Finding the share of Ge replaced by Si that sets the shear modulus of Ge2CSO (Cc)

The shear modulus of Ge2CSO (Cc) should come to 31.12 GPa, give or take 0.30 GPa. We vary the share of Ge replaced by Si and compute the shear modulus with MACE-MPA-0 in MACE 0.3.16. We can only run the calculations at 25, 50, 75 and 100 %.

At 100 %, the first run gives 40.78 GPa. After a first run at the end of the range that came out too high, only one direction is left. 50 % gives 32.01 GPa. Right direction, but too short. We continue to 25 % and get 31.22 GPa. That matches 31.12 GPa within the tolerance, and the search is done.

Here are all the runs, in the order they were carried out.

<table>
<tr><th>share replaced (%)</th><th>shear modulus (GPa)</th></tr>
<tr><td>100</td><td>40.78</td></tr>
<tr><td>50</td><td>32.01</td></tr>
<tr><td>25</td><td>31.22</td></tr>
</table>